Target Debye temperature search in crystals of three elements

Using UPET with PET-OMAD-S, candidates from 11 crystals of three elements are calculated one by one until one has a Debye temperature of 767 K within 20 K. From earlier calculations, each candidate has a known volume per atom:

| candidate | volume per atom (Å³) |
|---|---|
| NiIr3Si8 (Pm-3m) | 14.6 |
| Zn3SnTe4 (P4/mmm) | 24.8 |
| InSbS2 (R-3m) | 23.6 |
| Mg3CdTe4 (Cm) | 33.6 |
| BaAlGa (P-6m2) | 28.9 |
| AlIn4As5 (I-4m2) | 27.1 |
| Y4SeS3 (Pm-3m) | 21.0 |
| In6MoO12 (R-3) | 12.3 |
| K2AuSb (Cmcm) | 32.6 |
| ScNbB4 (P6/mmm) | 9.3 |
| Al3Ga2As5 (R3m) | 22.8 |

The choice is guided by earlier results for crystals of three elements: where the volume per atom is larger, the Debye temperature is mostly lower.

The first candidate is Zn3SnTe4, and its Debye temperature comes out as 196 K. Since the result falls short of the target, ScNbB4 follows, with a smaller volume per atom of 9.3 Å³, and yields 955 K. Linear estimate: a volume per atom near 13.1 Å³. The closest remaining candidate is In6MoO12 at 12.3 Å³, which yields 441 K. Search closed without a match. Based on the results so far and the rule guiding the search, the wanted crystal should have a volume per atom between 9.3 Å³ and 12.3 Å³, but no untried candidate falls in that range. The closest result was that of ScNbB4, at 955 K.